Identifying which of the crystals of space group P3m1 meets a set bulk modulus

Among 13 crystals of space group P3m1, a crystal with a bulk modulus of 77 GPa, within 7 GPa, was sought. Candidates were calculated one after another using MACE-MPA-0+D3(BJ) in MACE.

Earlier calculations had already given volume per atom for every candidate. These values are listed below.

| candidate | volume per atom (Å³) |
|---|---|
| Ga3InSe2S2 | 24.687 |
| GaInP2 | 23.087 |
| YAlN2 | 14.104 |
| MgZnCdS3 | 22.324 |
| Al8Te3Se3S2 | 26.040 |
| Ga8Te3Se3S2 | 25.891 |
| Hf3PtSe5S3 | 22.473 |
| Si7SnC8 | 11.004 |
| Ga7InSe8 | 25.298 |
| Zn3Be2HgS6 | 18.568 |
| Sn3Se4S2 | 24.617 |
| Zn2Cd2TeSe2S | 26.288 |
| Si5SnC6 | 11.214 |

Earlier results for crystals of space group P3m1 showed that those with a larger volume per atom mostly had a lower bulk modulus. This guided the choice of candidates.

Hf3PtSe5S3 was calculated first and gave 44 GPa.

The result was below the target, so the next candidate had a smaller volume per atom. This was Zn3Be2HgS6 (18.568 Å³), which gave 80 GPa.

This crystal was within the tolerance of the target, and the search ended after two runs.